I have 12 crystals that contain oxygen to choose from and want one with a minimum direct gap of 6.9 eV, within 0.2 eV. The minimum direct gap is calculated with r2SCAN+D4 in VASP, candidate by candidate. The geometries were fixed in advance by a relaxation with PBE, and these calculations used them as they were.

I do not need to calculate the mean atomic mass. It is known for all candidates and listed here.

| candidate | mean atomic mass (u) |
|---|---|
| SiCO4 (C222_1) | 17.35 |
| SiO2 (P4_12_12) | 20.03 |
| BaMgC2O6 (R-3c) | 28.17 |
| Lu2GaInO6 (P-6m2) | 63.05 |
| KLi2AuO2 (Imm2) | 46.99 |
| Na2Li2Se3O (P3m1) | 39.10 |
| Ca2ZnCdO4 (P4/mmm) | 40.24 |
| La4N2O3 (P-6m2) | 70.18 |
| Al2GaInO6 (P-6m2) | 33.45 |
| Cs6Br4O (R-3c) | 103.01 |
| SiSbAsO7 (P6_3) | 33.68 |
| CdHgC2O6 (R-3) | 43.30 |

Earlier results for crystals that contain oxygen show that those with a higher mean atomic mass mostly have a smaller minimum direct gap. I use this to guide my choice.

My first calculation is for La4N2O3, and it gives 0.4 eV. Since the value is too low, I choose a crystal with a lower mean atomic mass, namely SiCO4 at 17.35 u. Its result is 7.0 eV. This candidate is the one I wanted, found after two runs.